The question is at which share of Se replaced by S the effective hole mass of B2SeC (single layer) reaches 0.328 mₑ, within 0.008 mₑ. Calculations with PBEsol in GPAW 26.7.0 answer it. Calculations are available only at 0, 33.3, 66.7 and 100 %, so the answer must be chosen from these settings.

The search begins at 100 % with a value of 0.418 mₑ. The opening run, at the outermost setting, returned a value that is too high. The remaining candidates all lie on one side of it, so 66.7 % follows, with a result of 0.388 mₑ. A linear estimate places the target at about 0 %. At 0 %, the nearest available setting, the result is 0.249 mₑ. From a linear estimate based on the last two runs, the target should lie near 38 %. The run at 33.3 %, the nearest available setting, gives 0.331 mₑ. With this result inside the tolerance, the search stops.